The goal is to find the biaxial strain in the (0001) plane that gives Si3Sn (P3m1) a density of 3.395 g/cm³, within 0.010 g/cm³. Calculations with LAK in VASP 6.6.1 are used for this. The calculations can only be done at -2, -1, 0, +1 and +2 %.

The first run, at 0 %, gives 3.488 g/cm³. So far the result is too high. Since stretching a crystal usually lowers its density, the next setting should be +2 %. The run with +2 % gives 3.370 g/cm³. The runs at 0 % and +2 % enclose the target. The setting +1 % lies between them. There the result is 3.428 g/cm³. The settings +1 % and +2 % are neighbours. The target of 3.395 g/cm³ lies between their results. Neither result is within the tolerance. The closest one is +2 %, with 3.370 g/cm³. A straight line between the two results reaches the target at about +1.6 %.

All runs are collected in the following table. They appear in the order in which they were done.

| strain (%) | density (g/cm³) |
|---|---|
| 0 | 3.488 |
| 2 | 3.370 |
| 1 | 3.428 |